The aim is the number of layers at which the band gap of SnSeS (P3m1) comes to 1.11 eV, within 0.02 eV. The runs use r2SCAN+D3(BJ) in VASP. All calculations use structures previously relaxed with PBE+D3(BJ). Only the settings 1, 2, 3 and 4 layers can be computed.

Starting at 3 layers, the value is 0.93 eV. This is too low, and a single run does not show which way to go. A second run at 2 layers gives 1.11 eV. The value falls within the tolerance, and no further runs are needed.